This study addressed the thickness of a film with (010) faces required for a band gap of 2.181 eV in LiInSe2 (Pna2_1), within 0.020 eV. The band gap was calculated with PBE using CP2K 2026.2. Only the settings 4.3, 8.6, 12.8 and 17.1 Å were available for the calculations.

At 8.6 Å, the initial run resulted in 1.828 eV. The result fell short of the target. Since one run could not indicate the direction, a further run followed at 4.3 Å, which gave 2.193 eV. This value fell within the tolerance, so the search was concluded after two runs.